I want the density of Au4S3O3 (C2) to come to 9.436 g/cm³, within 0.020 g/cm³, and I search for the biaxial strain in the (001) plane that achieves this with LDA calculations in VASP. Keep in mind that the calculations cover just 0, +1, +2 and +3 %. Values in between were not computed.

I begin with 0 %, which yields 9.530 g/cm³. The current result is too high. I use the fact that stretching a crystal usually lowers its density to choose the side, and run +1 %. The result is 9.423 g/cm³. This meets the target of 9.436 g/cm³ within the tolerance, and the search stops.